The biaxial strain in the (0001) plane at which the density of SiGe3Sn2 (P3m1) reaches 5.287 g/cm³, within 0.010 g/cm³, was determined by calculations with LDA in CP2K. The settings at which runs are possible are limited to -1, 0, +1 and +2 %.

First, a run at 0 % was made, giving 5.366 g/cm³. So far the value is too high. The next setting, +1 %, was picked on the side indicated by the fact that stretching a crystal usually lowers its density, and it gave 5.282 g/cm³. With this result the target of 5.287 g/cm³ is reached within the tolerance, and the search was ended after two runs.